Target: a volume per atom of 15.712 Å³, within 0.100 Å³, among 10 crystals that contain silicon. Each candidate is calculated in turn with PBE in CP2K. Listed below is the mean atomic mass of each candidate, known in advance.

\begin{tabular}{lrr}
\hline
candidate & structure & mean atomic mass (u) \\
\hline
TiNbSi2 & Pmm2 & 49.2 \\
Ti3Pt3Si2Ge & P-62m & 95.3 \\
HfSiGe2N4O2 & P1 & 44.0 \\
Si3C2 & R3m & 21.7 \\
ZrNiPtSi2 & I-4m2 & 80.2 \\
Hf3TaSi8 & C222 & 78.4 \\
Ti4Si3Ge & Pmmm & 43.5 \\
CoNiRu2Si8 & R3m & 45.4 \\
Y4Pd4SiBi & P4/m & 101.8 \\
Ti3Pt3SiGe2 & I-4m2 & 100.2 \\
\hline
\end{tabular}

For crystals that contain silicon, earlier results link a higher mean atomic mass to a larger volume per atom in most cases. The choice of candidates follows that trend.

Starting with Ti3Pt3SiGe2 gives a volume per atom of 17.686 Å³. Too high. Moving to a lower mean atomic mass, the next candidate is Hf3TaSi8 (78.4 u), which gives 15.737 Å³. The crystal meets the requirement, so no further candidates are checked. Total: two runs.